# Share of Se replaced by S required for a target lattice parameter a in ZnSe (zinc blende)

This search looks for the share of Se replaced by S that gives ZnSe (zinc blende) a lattice parameter a of 5.720 Å, with a tolerance of 0.010 Å. All runs use PBE in GPAW 26.7.0. Runs are available only at 0, 25, 50, 75 and 100 %.

At 25 %, the first result is 5.655 Å.

The value is below the target. To find the direction, a second run is made at 75 %, giving 5.512 Å.

By a straight line through the two latest values, the target lies at about 2 %. At 0 %, the nearest setting, the result is 5.726 Å.

The target of 5.720 Å is met within the tolerance, and the search is complete.